This section searches 12 films that contain indium for one whose surface energy is 1.770 J/m², within 0.030 J/m². Each candidate is calculated separately with PET-OMat-S+D3(BJ) in UPET.

The candidates and their mean nearest-neighbour distances, taken from earlier calculations, are as follows.

| candidate | crystal structure | film | mean nearest-neighbour distance (Å) |
|---|---|---|---|
| InAgSe2(110) | I-42d | 6.4 Å | 2.57 |
| ScInN2(11-20) | P3m1 | 5.3 Å | 2.06 |
| In2AsP(11-20) | R3m | 6.4 Å | 2.57 |
| GaIn5As6(010) | Cm | 6.5 Å | 2.59 |
| In2SbP(11-20) | P3m1 | 8.9 Å | 2.62 |
| In2O3(10-11) | R-3c | 4.6 Å | 2.09 |
| InBSbP(11-20) | P3m1 | 3.9 Å | 2.13 |
| Al2In3SbP4(010) | Cm | 8.2 Å | 2.46 |
| GaIn2Sb3(100) | I-4m2 | 9.0 Å | 2.76 |
| In4SbAs3(11-20) | P3m1 | 8.9 Å | 2.66 |
| AlGaInSb3(010) | Imm2 | 8.9 Å | 2.70 |
| GaIn2SbAs2(010) | Cm | 6.4 Å | 2.57 |

For films that contain indium, a larger mean nearest-neighbour distance has in earlier results usually been accompanied by a lower surface energy. The next candidate was selected accordingly.

InAgSe2(110) is calculated first and gives 0.457 J/m². The value falls short of the target. The next candidate therefore has a smaller mean nearest-neighbour distance: ScInN2(11-20), at 2.06 Å, which gives 1.786 J/m². This crystal is therefore the one sought.